We want to find the strain along [100] under uniaxial stress at which Ba2ZrTiO6 (P4/mmm) has a transverse strain of 0.28 %, with a tolerance of 0.05 %. To do this, we run rigid-ion Morse calculations in LAMMPS at several settings. The available settings are -2, -1, +1 and +2 %. Any answer therefore has to be one of these values.

At -2 %, the starting point, the calculation yields 0.51 %. The result so far is too high. Since a crystal that is stretched in one direction usually shrinks across it, the next setting should lie on the side that corrects this, so we ran +1 %, which gave -0.24 %.

A straight line through the last two runs reaches the target at about -1.1 %. The nearest available setting is -1 %, which gives 0.25 %. This meets the target within the tolerance, and the search stops here. All together, three runs were made.